Here is how I found the strain along [110] under uniaxial stress at which ZrTiPb2O6 (P4mm) has a mean nearest-neighbour distance of 2.057 Å, to within 0.001 Å. All runs were done with PBEsol in VASP. The settings open to us are -3, -2, -1 and 0 %, and no other values can be run.

At 0 %, the first calculation came out at 2.066 Å. The value so far was too high, and since stretching a crystal usually moves its atoms apart, the next setting had to lie on the side that corrects this. I chose −1 %, which gave 2.062 Å.

On a straight line through the previous two points the target falls at about −2.2 %. Taking the nearest setting, −2 %, gave 2.057 Å. Since this lies within the tolerance, the search was complete after three runs.